The maximum zone-centre phonon frequency without LO shift of 15 crystals of space group R3 is calculated one by one with PET-MAD-S 1.6 in UPET until one comes within 30 cm⁻¹ of 273 cm⁻¹. The candidates are listed below together with their known mean atomic masses.

| candidate | mean atomic mass (u) |
|---|---|
| Ag3SI | 96.5 |
| Ge3Sn3N8 | 49.0 |
| Li2ZrWO6 | 38.5 |
| LuAl2GaS6 | 49.1 |
| Hf3Si3N8 | 52.3 |
| Li3SI | 36.0 |
| InAu4Bi | 185.3 |
| Ru4SiGe3 | 81.3 |
| Ag3SBr | 87.1 |
| MgCdGe2O6 | 37.8 |
| SnC7 | 25.3 |
| K6NbVSe8 | 63.1 |
| Ga2BN3 | 32.0 |
| K6NbPSe8 | 61.9 |
| Ge7Te6Se | 96.6 |

Since earlier results for crystals of space group R3 show that those with a higher mean atomic mass mostly have a lower maximum zone-centre phonon frequency without LO shift, the mean atomic mass of each candidate offered a guide to where its maximum zone-centre phonon frequency without LO shift would lie.

For the first candidate, SnC7, the calculated maximum zone-centre phonon frequency without LO shift is 1146 cm⁻¹. With the value too high, a candidate with a higher mean atomic mass follows. Ge7Te6Se, whose mean atomic mass is 96.6 u, gives 178 cm⁻¹. A straight line through the last two results puts the target at a mean atomic mass of about 89.6 u. Of the candidates left, Ag3SBr comes nearest (87.1 u), and it gives 275 cm⁻¹. With a value of 275 cm⁻¹, Ag3SBr meets the target of 273 cm⁻¹, after three runs in total.